### Search of crystals of space group C2/m by formation energy

Among 12 crystals of space group C2/m, which one has a formation energy of −0.692 eV/atom, within 0.070 eV/atom? Calculations with r2SCAN+rVV10 in the unnamed plane-wave code check one candidate at a time. The table below gives the volume per atom for each candidate. The values come from earlier calculations.

```
candidate	volume per atom (Å³)
Sc6InN7	11.488
Pb7SeS6	26.596
Sc6BN7	10.660
Sc6GaN7	11.055
MnRu5Sn6	19.464
Co2As2O7	11.780
Ni3RuSi8	13.316
TaPt5	15.352
Sc6AlN7	10.905
Li2Nb4O11	13.097
GePb3Se4	30.054
PbSbS2Br	28.187
```

The rule for crystals of space group C2/m is simple. A larger volume per atom mostly comes with a higher formation energy. So volume per atom guides the search.

We begin with Li2Nb4O11 and get −2.775 eV/atom.

That is too low. So a crystal with a larger volume per atom is next: GePb3Se4, with 30.054 Å³. It gives −0.376 eV/atom.

Draw a straight line through the last two results. It meets the target at a volume per atom of about 27.820 Å³. So we try PbSbS2Br, whose volume per atom is 28.187 Å³. It gives −0.687 eV/atom.

This is the crystal we were looking for.